Among 10 films with (11-20) faces, the task is to find one with an electron affinity of 3.41 eV, within 0.04 eV. The electron affinity is calculated with PBEsol in SIESTA 5.4.2, one candidate at a time.

The following table gives the mean nearest-neighbour distance of the candidates, based on earlier calculations.

\begin{tabular}{lrrr}
\hline
candidate & crystal structure & film & mean nearest-neighbour distance (Å) \\
\hline
Ga2SbAs(11-20) & R3m & 6.3 Å & 2.52 \\
Al2BiAs(11-20) & R3m & 8.6 Å & 2.54 \\
CdHgTeS(11-20) & P3m1 & 4.4 Å & 2.55 \\
CaCu2S2(11-20) & P-3m1 & 15.4 Å & 2.40 \\
LiInO2(11-20) & R-3m & 9.5 Å & 2.08 \\
GaInP2(11-20) & P3m1 & 10.0 Å & 2.40 \\
ZnCdPF(11-20) & P-6m2 & 8.1 Å & 2.33 \\
SrAl2Si2(11-20) & P-3m1 & 4.2 Å & 2.60 \\
HgZnTe2(11-20) & P3m1 & 6.8 Å & 2.66 \\
CaIn2P2(11-20) & P6\_3/mmc & 8.0 Å & 2.58 \\
\hline
\end{tabular}

Earlier results for films with (11-20) faces show that those with a larger mean nearest-neighbour distance mostly have a smaller electron affinity. This guides the choice of candidates.

1. The search begins with SrAl2Si2(11-20). Its electron affinity is 3.21 eV.
2. Since the value is too low, the next choice is Al2BiAs(11-20), with a smaller mean nearest-neighbour distance of 2.54 Å. The result is 3.89 eV.
3. A linear estimate from the last two results places the target near a mean nearest-neighbour distance of 2.58 Å. The closest remaining candidate is CaIn2P2(11-20) (2.58 Å), which gives 3.42 eV.

This is the crystal the search was looking for.